Sought: a crystal among 8 crystals that contain calcium whose volume per atom is 9.40 Å³, within 0.60 Å³. The volume per atom is obtained with SevenNet-l3i5+D3(BJ) in SevenNet 0.13.0, for one candidate at a time.

The mean atomic mass of each candidate is already known and is listed below.

```
candidate,structure,mean atomic mass (u)
Ca2TiSnO6,P4/mmm,34
Rb2CaH2Cl2,P4/mmm,41
CaHfTiPbO6,I-4,57
SrCa3O4,R-3m,34
CaTiO3,cubic perovskite,27
SrCaPb2O6,P4/mmm,64
Ca2As,I4/mmm,52
CaMgH4O4,C2/m,13
```

In the earlier results for crystals that contain calcium, the volume per atom was mostly larger for crystals whose mean atomic mass is higher. This trend guided the order in which candidates were examined. The calculation for the first candidate, Ca2As, yields 26.40 Å³. With the result too high, CaMgH4O4 is taken next, as its mean atomic mass of 13 u is lower. It gives 9.31 Å³. The target 9.40 Å³ is thereby met, so this crystal was taken as the one looked for.